Which share of S replaced by Te yields the wanted lattice parameter a in Ga2SeS2 (Cc)

The goal is the share of S replaced by Te at which Ga2SeS2 (Cc) has a lattice parameter a of 11.4603 Å, to within 0.0600 Å. Each run uses PBEsol in GPAW. The available settings are 0, 25, 50, 75 and 100 %. No others can be computed.

The first run, at 0 %, gives 11.3074 Å.

The value from the first run is too low. That run used an extreme setting, so every remaining setting lies on one side. We try 25 % next and get 11.6221 Å.

No setting meets the target of 11.4603 Å. The neighbouring settings 0 % and 25 % bracket it, but neither result is within the tolerance. The closer one is 0 %, with 11.3074 Å. A straight line between the two results reaches 11.4603 Å at about 12 %.